We look for the pressure at which Pb (fcc) has a Fermi velocity of 14.6 ×10⁵ m/s, within 0.1 ×10⁵ m/s, and run AM05 calculations in SIESTA to find it. For this question, the data set offers runs at 0, 1, 2 and 4 GPa and nowhere else.

At 0 GPa, the first calculation yields 14.3 ×10⁵ m/s. The search opens at the extreme setting, and the result falls short of the target. Settings on one side are all that is left, and the next run, at 2 GPa, yields 14.9 ×10⁵ m/s. From a linear estimate through the last two points, the target lies near 1.0 GPa. We take 1 GPa, the nearest setting, and get 14.6 ×10⁵ m/s. This value falls within the tolerance of the target, so the search ends here after three runs.